We search 10 films with (001) faces for one with an ionisation energy of 7.316 eV, within 0.100 eV, and calculate each candidate in turn with PBE in the unnamed code. The following table gives the band gap of the candidates, taken from earlier calculations.

| candidate | crystal structure | film | band gap (eV) |
|---|---|---|---|
| BaF2(001) | Pnma | 4.0 Å | 6.3 |
| RbBH4(001) | F-43m | 7.0 Å | 5.6 |
| Pb3Se2S(001) | Immm | 13.0 Å | 1.0 |
| MnMoO4(001) | P2/c | 5.0 Å | 1.5 |
| HfSe2(001) | P2_1/c | 13.2 Å | 1.0 |
| MgTe(001) | rock salt | 14.9 Å | 0.5 |
| RbCl(001) | rock salt | 13.4 Å | 4.7 |
| TaInO4(001) | P2/c | 5.2 Å | 2.6 |
| HfGeO4(001) | I4_1/a | 10.6 Å | 3.5 |
| WPbO4(001) | I4_1/a | 12.3 Å | 3.4 |

Earlier results for films with (001) faces show that those with a larger band gap mostly have a higher ionisation energy. We use this to guide the choice.

First comes TaInO4(001), with a result of 6.927 eV. Since the value is too low, we try WPbO4(001), which has a larger band gap (3.4 eV). It gives 7.323 eV. This crystal meets the target of 7.316 eV, so the search ends after two runs.